This section identifies which of 12 crystals of space group R3m reaches a minimum direct gap of 0.87 eV to within 0.10 eV. Each candidate is calculated in turn with r2SCAN+rVV10 in VASP 6.6.1.

The following table lists the mean nearest-neighbour distance of the candidates, taken from earlier calculations.

```
candidate,mean nearest-neighbour distance (Å)
MoH3F3,1.793
Ga2TeSe,2.497
HfPbO3,2.109
Sb2TeSeS,2.875
ScBN2,1.702
GeSb2Te4,2.970
GaInS2,2.430
CaTiO3,2.004
MoSeS,2.449
MgSiN2,1.778
SnSb2Te2Se2,2.907
NbBiC2,2.133
```

Earlier results for crystals of space group R3m show that those with a larger mean nearest-neighbour distance mostly have a smaller minimum direct gap. This guides the choice of candidates.

1. As the first candidate, NbBiC2 has a minimum direct gap of 1.35 eV.
2. Being above the target, the result calls for a larger mean nearest-neighbour distance. The next candidate, GaInS2 at 2.430 Å, gives 1.45 eV.
3. The result for GaInS2 does not follow the expected trend and moves away from the target. The mean nearest-neighbour distance is therefore not the sole influence, and further candidates are calculated. Since the result exceeds the target, the next candidate has a larger mean nearest-neighbour distance. This is Ga2TeSe (2.497 Å), which gives 0.87 eV.

The search is thus complete after three runs, with this crystal as the result.